The goal is a band gap of 1.06 eV for HgSe (wurtzite), give or take 0.04 eV. The question is what thickness of a film with (11-20) faces gets there. We use PBEsol calculations in GPAW to find out. Runs were possible at a fixed set of settings only. These were 4.3, 6.5, 8.7 and 10.9 Å.

The search begins at 10.9 Å, with a result of 0.55 eV.

The search began at an extreme setting. The result came out too low. Only settings on one side can raise it, so 6.5 Å is next. The new value is 1.08 eV.

This is close enough to the target of 1.06 eV. The search stops after two runs.